Task: find the biaxial strain in the (001) plane at which SiGe (zinc blende) has an in-plane stress of 2.0 GPa, within 0.2 GPa. The runs use PET-MAD-S 1.6 in UPET. The available settings are -1.6, -0.8, +0.8 and +1.6 %, and no others.

We begin at -1.6 % and get -2.1 GPa. The result is too low. Recall that more stretching needs more tensile stress. We therefore try -0.8 % and get -1.0 GPa. A straight line through the last two runs reaches the target at about +1.38 %. The nearest available setting is +1.6 %. It gives 2.0 GPa. This is within the tolerance of the target value. We stop here after three runs.

All runs described above are listed here in order.

| strain (%) | in-plane stress (GPa) |
|---|---|
| -1.6 | -2.1 |
| -0.8 | -1.0 |
| 1.6 | 2.0 |